# On the biaxial strain in the (0001) plane at which MgZnO2 (R-3m) attains a set volume per atom

The biaxial strain in the (0001) plane is to be found at which MgZnO2 (R-3m) has a volume per atom of 9.753 Å³, within 0.020 Å³. Calculations are done with CHGNet 0.3.0 in the chgnet package. Runs can be performed at the following settings only: -1, 0, +1 and +2 %.

At 0 %, the first result is 9.884 Å³.

So far the result is too high. It is known that stretching a crystal usually gives it more volume. The next setting was therefore -1 %, which gave 9.765 Å³.

This is close enough to the target. The search was completed in two runs.